My aim was to find the biaxial strain in the (0001) plane for which the minimum direct gap of GaInSeS (P3m1) comes to 0.68 eV with an accuracy of 0.03 eV. I did this with LDA in GPAW. For the geometry of each crystal I used structures relaxed earlier with PBE+D3(BJ). Runs were possible only at -2.4, -1.2, 0 and +1.2 %, so I had to choose from these values.

At 0 %, where I began, the value came out as 0.46 eV. The value was below the target, but with only one run I did not know in which direction to change the setting. I therefore tried -2.4 % next and got 0.88 eV.

The straight line through the two most recent points meets the target at about -1.3 %, so I chose -1.2 % as the nearest possible setting. This gave 0.67 eV. Since this lies within the tolerance, I took it as the final result and stopped.

For reference, the table gives each of these runs in the sequence I ran them.

```
strain (%)  minimum direct gap (eV)
0                              0.46
-2.4                           0.88
-1.2                           0.67
```